We want to find the strain along [0001] under uniaxial stress at which NaSbTe2 (R-3m) has a density of 5.51 g/cm³, give or take 0.01 g/cm³. The runs use LDA in Quantum ESPRESSO 7.5. Only the following settings are available for runs: 0, +1.2, +2.4 and +3.6 %.

The first run, at 0 %, gives 5.58 g/cm³. Running +2.4 % next gives 5.51 g/cm³. This setting was chosen because the value was too high and stretching a crystal usually lowers its density. The result falls within the tolerance, which completes the search.